We want to find the biaxial strain in the (11-20) plane at which ZnSnO3 (R3c) attains a band gap of 1.038 eV, to within 0.020 eV. This is done with a series of calculations using PBEsol in the unnamed code. The calculations, however, can only be carried out at 0, +1, +2 and +3 %, and at no other settings.

Starting at +3 %, we obtain 0.921 eV.

With the first setting at the end of the range giving a value that is too low, there is only one direction left in which to look. The search therefore continues with +2 %, which yields 1.031 eV. The result is close enough to the target value of 1.038 eV to fall within the tolerance, and the search is complete after two runs.